At which biaxial strain in the (001) plane does the maximum atomic spin moment of FeNiB2 (I-4m2) come to 1.095 μB, within a tolerance of 0.006 μB? To answer this, a series of PBE calculations was run in the unnamed code. Calculations are available only at -3.6, -2.4, -1.2 and 0 %, so the answer can be given only in terms of these settings.

The first run, at -2.4 %, gives 1.191 μB.

The value lies above the target, but one run alone cannot show which way to go, and a second run at 0 % therefore follows. It gives 1.099 μB.

The result is thus within the tolerance, which concludes the search after two runs.